Using VASP with PBEsol, the workflow calculates the density of 11 crystals of space group P6_3/mmc one by one until it finds a value of 7.37 g/cm³, within 0.40 g/cm³.

The mean atomic mass of every candidate is already known and is listed in the table below.

| candidate | mean atomic mass (u) |
|---|---|
| Al2Ru | 51.68 |
| NaF | 20.99 |
| PbS | 119.63 |
| LiF | 12.97 |
| Hg | 200.59 |
| SnO | 67.35 |
| Sc | 44.96 |
| KF | 29.05 |
| AlCu3 | 54.41 |
| Pb | 207.20 |
| In | 114.82 |

For crystals of space group P6_3/mmc, a higher mean atomic mass has mostly been found together with a higher density in earlier results. The search uses this to decide which candidate to calculate next. The first candidate is NaF, whose density comes out as 2.32 g/cm³. The result falls short of the target, so the search moves to In, whose mean atomic mass of 114.82 u is higher. It gives 7.45 g/cm³. In meets the target of 7.37 g/cm³ with 7.45 g/cm³, after two runs.